The aim is to find which of 9 crystals that contain zinc has a maximum zone-centre phonon frequency without LO shift of 1429.05 cm⁻¹, within 10.00 cm⁻¹. The maximum zone-centre phonon frequency without LO shift is calculated with GFN1-xTB in tblite 0.8.0, one candidate at a time.

From earlier calculations, the mean nearest-neighbour distance is known for every candidate. The values are shown below.

```
candidate   structure  mean nearest-neighbour distance (Å)
ZnPb3Se4         R-3m                                 2.90
ZnW6SiSe6         P-6                                 2.65
ZnGa4CdO8        C2/m                                 1.94
ZnPb3Te3Se     P4/mmm                                 3.00
ZnPb4Se5       I4/mmm                                 2.90
ZnPb6Se7         R-3m                                 2.92
ZnAg6Cl8        Fm-3m                                 2.62
MgZnGa4O8       F-43m                                 2.04
LiZnC12        P6/mmm                                 1.64
```

The choice is guided by earlier results for crystals that contain zinc, in which a larger mean nearest-neighbour distance was mostly accompanied by a lower maximum zone-centre phonon frequency without LO shift.

For the first candidate, ZnAg6Cl8, the calculated maximum zone-centre phonon frequency without LO shift is 236.88 cm⁻¹. This is too low, so the next candidate should have a smaller mean nearest-neighbour distance: LiZnC12, with 1.64 Å. It gives 1431.42 cm⁻¹. This crystal meets the target of 1429.05 cm⁻¹ within the tolerance, and the search ends after two runs.